**Ir (fcc): the share of Ir replaced by Co that gives the wanted lattice parameter a**

At which share of Ir replaced by Co does the lattice parameter a of Ir (fcc) come to 3.8672 Å, within 0.0020 Å? This is determined with SevenNet-0 in SevenNet. Calculations are available for 0, 3.7, 6.25 and 12.5 % only.

The search is started at 12.5 %, which gives 3.8440 Å. A value that is too low was obtained in the first run, which used the extreme setting. Only one side is therefore left, and 6.25 % is run next, giving 3.8584 Å. A straight line through the last two runs reaches the target at about 2.4 %. The nearest available setting, 3.7 %, gives 3.8679 Å. The target of 3.8672 Å is met within the tolerance, and the search is stopped.